Screening crystals of the Cu3Au type for a target minimum optical phonon frequency

This search covers 12 crystals of the Cu3Au type. We seek a minimum optical phonon frequency of 145.9 cm⁻¹ within 3.0 cm⁻¹. Each candidate is calculated in turn with PBEsol in Quantum ESPRESSO 7.5.

The table lists the mean nearest-neighbour distance of each candidate, taken from earlier calculations.

```
candidate	mean nearest-neighbour distance (Å)
LiPt3	2.703
MgAg3	2.885
TiCo3	2.511
Co3Au	2.579
ZrPt3	2.823
Zn3Au	2.737
TiPd3	2.736
TiRh3	2.688
TaRh3	2.720
ScPt3	2.791
TiIr3	2.710
Cu3Pd	2.583
```

For crystals of the Cu3Au type, mean nearest-neighbour distance and minimum optical phonon frequency mostly move in opposite directions in earlier results. A larger mean nearest-neighbour distance therefore suggests a lower minimum optical phonon frequency. The search begins with MgAg3, which gives 107.8 cm⁻¹. Below the target, the search moves to a smaller mean nearest-neighbour distance and takes Zn3Au (2.737 Å). This gives 83.6 cm⁻¹. The value for Zn3Au moved away from the target. Thus mean nearest-neighbour distance is not the only factor. We go on. Since the value is too low, we try TiCo3. Its mean nearest-neighbour distance of 2.511 Å is smaller. The result is 188.5 cm⁻¹. By a straight line through the last two points, the target lies near a mean nearest-neighbour distance of 2.603 Å. We take Cu3Pd, with 2.583 Å, and obtain 154.1 cm⁻¹. Too high, so a crystal with a larger mean nearest-neighbour distance is tried: TiRh3, at 2.688 Å, which gives 171.8 cm⁻¹. For TiRh3, the value went the wrong way. The mean nearest-neighbour distance alone does not decide the result. We continue. Since the value is too high, we try TiPd3. Its mean nearest-neighbour distance of 2.736 Å is larger. The result is 144.7 cm⁻¹. TiPd3 gives 144.7 cm⁻¹ and so meets the target of 145.9 cm⁻¹ after six runs.